Which of 11 crystals of the NiAs type has a lattice parameter a of 3.9762 Å, within 0.0700 Å? The lattice parameter a is calculated for one candidate at a time with MACE-MPA-0 in MACE 0.3.16.

The candidates and their mean atomic mass, which is already known, are given below.

```
candidate  mean atomic mass (u)
SiSn                       73.4
CaTe                       83.8
CoPd                       82.7
DyBi                      185.7
TmSb                      145.3
LaH                        70.0
LaS                        85.5
AuSn                      157.8
PbTe                      167.4
CrN                        33.0
GaAs                       72.3
```

Among crystals of the NiAs type, a higher mean atomic mass has in earlier results mostly gone together with a larger lattice parameter a. The search makes use of this tendency.

1. The first candidate is DyBi, with a lattice parameter a of 4.4441 Å.
2. The value lies above the target. Moving to a lower mean atomic mass, the next choice is AuSn (mean atomic mass: 157.8 u), with the result 4.4176 Å.
3. Since the value exceeds the target, the next candidate has a lower mean atomic mass. This is TmSb (145.3 u), which yields 4.3004 Å.
4. Being too high, the last result points to a lower mean atomic mass. LaS, with 85.5 u, is calculated next and gives 3.9775 Å.

This crystal therefore meets the requirement, and the search concludes after four runs.